At what biaxial strain in the (100) plane does the volume per atom of LuNbP2I2 (Pm) reach 26.98 Å³, to within 0.09 Å³? We answer this with calculations using PBE+D3(BJ) in VASP 6.6.1. Only the settings 0, +1.5, +3 and +4.5 % are open to calculation, so the search proceeds over this list alone.

The first run, at 0 %, gives 26.35 Å³.

So far the value is too low. Since stretching a crystal usually gives it more volume, the next setting should lie on the side that corrects this, and we therefore try +1.5 %, which gives 26.97 Å³.

Since this is close enough to the target of 26.98 Å³, no further runs are needed.